Using Quantum ESPRESSO with rev-vdW-DF2, we search for the pressure that brings the band gap of AlB2N3 (C2/m) to 2.808 eV within 0.010 eV. The accessible settings are restricted to 0, 0.5, 1, 1.5 and 2 GPa.

We begin at 0 GPa and obtain 2.887 eV. The first run, at an extreme setting, gave a value too high, so only settings on one side remain. 0.5 GPa is next and gives 2.804 eV. The result lies within tolerance, so the search stops after two runs.